The aim was to find the pressure for which ZrZnAgC2 (I-4m2) has a density of 5.10 g/cm³, to a tolerance of 0.02 g/cm³. Calculations were carried out with MACE-MPA-0 in MACE. Runs are available at 0, 1.5, 3 and 6 GPa and at no other settings.

An initial calculation at 0 GPa returned 4.98 g/cm³. The current result was too low, and given that pressure raises the density, the appropriate next setting was 3 GPa. This run returned 5.21 g/cm³. A linear estimate based on the last two runs places the target near 1.6 GPa. We therefore calculated at 1.5 GPa, the closest available setting, and obtained 5.10 g/cm³. The result is within the tolerance, and no further runs were needed. In total the search took three runs.

The runs set out above are listed again below, in the order in which they were completed.

```
pressure (GPa)  density (g/cm³)
0                          4.98
3                          5.21
1.5                        5.10
```